**Selecting by formation energy from a set of crystals that contain zinc**

Problem: among 9 crystals that contain zinc, find one with a formation energy within 0.0500 eV/atom of -1.6105 eV/atom. Method: PBE, in VASP 6.6.1, calculating one candidate after another.

We start from known values. The mean nearest-neighbour distance of each candidate has been calculated before, and the table shows the results.

| candidate | mean nearest-neighbour distance (Å) |
|---|---|
| MgZnSn2O6 (R3) | 2.06 |
| Zn2GaInO5 (P6_3/mmc) | 2.00 |
| ZnCo4CuS8 (F-43m) | 2.27 |
| CaZn6O7 (Imm2) | 2.02 |
| LiGd2ZnIn2 (P-6m2) | 2.95 |
| ZnAl2FeNi2 (Pm) | 2.47 |
| ZnCd2SeS2 (Imm2) | 2.50 |
| Hf4ZnSi (I422) | 2.76 |
| ZnCd6Te6Se (Cm) | 2.76 |

We can be guided by a trend seen before in crystals that contain zinc: those with a larger mean nearest-neighbour distance mostly have a higher formation energy.

The first candidate is ZnAl2FeNi2, and its formation energy comes out as -0.4060 eV/atom.

This is too high, so we turn to a crystal with a smaller mean nearest-neighbour distance: Zn2GaInO5, with 2.00 Å. It gives -1.5958 eV/atom.

Since this crystal meets the target, the search is finished after two runs.